Calculations with PBE, performed with the unnamed code, are used to establish at which pressure the mean nearest-neighbour distance of SrRuO3 (cubic perovskite) comes to 2.1165 Å within 0.0020 Å. The settings open to calculation are restricted to 0, 2.5, 5, 7.5 and 10 GPa.

The starting point is 2.5 GPa, for which 2.1349 Å is found. The value obtained so far is too high. Since pressure usually brings the atoms closer together, the next run is made at 5 GPa, which gives 2.1251 Å. A straight line drawn through the last two points meets the target at about 7.2 GPa. The next run is carried out at the nearest available setting, 7.5 GPa, with the result 2.1161 Å. Since this falls within the tolerance, the search is complete, three runs having been made.